# Finding the pressure at which Ca2N (R-3m) reaches a chosen lattice parameter c

Our question concerns Ca2N (R-3m): what pressure brings its lattice parameter c to 18.270 Å, give or take 0.050 Å? To find out, we run MACE-MPA-0 calculations in MACE 0.3.16. Only 0, 1, 2 and 3 GPa are available as settings for the runs, and any answer must be chosen from among them.

As a starting point we take 0 GPa, and the result is 18.742 Å.

Our current result is too high, and we know that pressure usually shortens the lattice parameters. This tells us which side of the range to search, and the next run, with 1 GPa, gives 18.283 Å.

The result is within the accepted tolerance, so we can stop.